The search covers 13 crystals that contain magnesium. Target: a c-axis lattice thermal conductivity at 300 K of 12.7 W/(m K), tolerance 0.9 W/(m K). Each candidate is calculated separately with PBEsol in VASP.

Known transverse speeds of sound of the candidates, from earlier calculations, are as follows.

| candidate | structure | transverse speed of sound (km/s) |
|---|---|---|
| MgGeP2 | I-42d | 3.17 |
| MgZnSeS | R3m | 2.45 |
| Mg2CdS3 | I-4m2 | 2.41 |
| MgF2 | rutile | 4.05 |
| Mg6ZnO7 | I4/mmm | 5.36 |
| MgCN2 | R-3m | 3.24 |
| MgZn2Te2Se | I-4m2 | 1.96 |
| MgCd2S3 | P3m1 | 2.11 |
| MgCdS2 | P-4m2 | 2.25 |
| MgCdTe2 | P3m1 | 1.60 |
| MgZnO2 | P3m1 | 3.18 |
| MgS | P6_3mc | 2.95 |
| MgSiAs2 | I-42d | 2.74 |

Guide for crystals that contain magnesium: a higher transverse speed of sound mostly means a higher c-axis lattice thermal conductivity at 300 K, according to earlier results.

Starting with MgF2, the calculated c-axis lattice thermal conductivity at 300 K is 26.9 W/(m K).

The last value is too high. Moving to a lower transverse speed of sound, the next candidate is MgZnSeS, with 2.45 km/s. It gives 12.0 W/(m K).

This crystal satisfies the requirement, so no further candidates are checked. Total: two runs.